We want the strain normal to the plane of Ta2NbN3 (Cm) to be -1.87 %, within 0.20 %. The question is which biaxial strain in the (001) plane gives this. Calculations with SevenNet-0 in SevenNet answer it. The allowed settings are -2, -1, +1 and +2 %. We cannot run a calculation at any other setting.

The first setting is +1 %. The value there is -0.89 %. We have a value that is too high. It is known that a crystal that is stretched in a plane usually gets thinner across it. This points to +2 % as the next setting. That run gives -1.77 %. At +2 % we get -1.77 %. This is close enough to -1.87 %. In total we made two runs.